# Search over pressure for a target minimum direct gap of MgGeO3 (I4/mcm)

The aim was to find the pressure at which the minimum direct gap of MgGeO3 (I4/mcm) reached 2.813 eV, within 0.030 eV. This was determined by calculations with PBE in VASP 6.6.1. No settings other than 0, 2.5, 5, 7.5 and 10 GPa could be used for the runs.

A first calculation was carried out at 5 GPa and gave 2.520 eV.

The value was below the target. To establish the direction of change, a second run was made at 7.5 GPa, and it gave 2.673 eV.

From a linear estimate based on the last two runs, the target was expected at about 9.8 GPa. The next run, at 10 GPa, gave 2.821 eV.

As this was within the tolerance, the search stopped at that point.